### Adjusting biaxial strain in the (001) plane to reach a target density in HfSi3O8 (P2)

For HfSi3O8 (P2), the biaxial strain in the (001) plane is varied until the density comes to 5.928 g/cm³ within 0.010 g/cm³, with each run calculated by PBE in VASP. For now, the runs are limited to the settings -1.5, -0.75, 0, +0.75 and +1.5 %.

At 0 %, the first result is 6.056 g/cm³. The value so far is too high. Because stretching a crystal usually lowers its density, the next run uses +0.75 %, which gives 5.994 g/cm³. Using a straight line through the two latest results gives about +1.55 %, and the run at +1.5 %, the nearest setting, gives 5.933 g/cm³. With this result inside the tolerance, no further runs are needed.